The goal is a mean nearest-neighbour distance of 2.423 Å for ZrPbAsN (P3m1), within 0.003 Å. We look for the pressure that gives it. The runs use rev-vdW-DF2 in VASP 6.6.1. Nothing between the listed points is computed. The available settings are 0, 1, 2 and 4 GPa.

At 0 GPa, the first run gives 2.444 Å.

The value came out too high. What we know is that pressure usually brings the atoms closer together. So 2 GPa is the sensible next step. It gives 2.406 Å.

Draw a straight line through the last two runs. It hits the target at about 1.1 GPa. The nearest setting we can use is 1 GPa, and it gives 2.423 Å.

That is close enough to the target. The search took three runs.